Exercise: at which pressure does the volume per atom of La (P6_3/mmc) reach 32.846 Å³, within 0.100 Å³? We answer this with calculations using PBEsol in the unnamed code. The allowed settings are 0, 0.5, 1, 1.5 and 2 GPa. We cannot run a calculation at any other setting.

The first setting is 0 GPa. The value there is 34.051 Å³.
We have a value that is too high. It is known that pressure lowers the volume per atom. This points to 1 GPa as the next setting. That run gives 32.884 Å³.
This meets the target of 32.846 Å³ within the tolerance. The search took two runs.